The aim was to identify, among 10 crystals of two elements, a crystal whose maximum zone-centre phonon frequency without LO shift is 484 cm⁻¹ to within 20 cm⁻¹, with each candidate calculated in turn by PBE+D3(BJ) in the unnamed code. Earlier calculations provide the volume per atom for every candidate, as summarized below.

| candidate | structure | volume per atom (Å³) |
|---|---|---|
| CdBi2 | I4/mmm | 27.89 |
| MnS | P4/nmm | 16.10 |
| CrF2 | P2_1/c | 13.24 |
| VS2 | CdI2 type | 15.98 |
| GaTe | P6_3/mmc | 29.99 |
| WSe2 | P6_3/mmc | 19.84 |
| TiTe2 | CdI2 type | 25.19 |
| WO2 | P6_3/mmc | 11.53 |
| Sb2Te3 | R-3m | 31.49 |
| PdBi2 | I4/mmm | 24.05 |

Earlier results for crystals of two elements show that those with a larger volume per atom mostly have a lower maximum zone-centre phonon frequency without LO shift. This guides the choice among the candidates. Calculated first, Sb2Te3 has a maximum zone-centre phonon frequency without LO shift of 167 cm⁻¹. Being too low, this led us to a candidate with a smaller volume per atom, namely WSe2 (19.84 Å³), for which the calculation gives 306 cm⁻¹. With the result below the target, we turned to CrF2, whose volume per atom of 13.24 Å³ is smaller, and found 484 cm⁻¹. With this result, the search has found the crystal it was looking for, after three runs.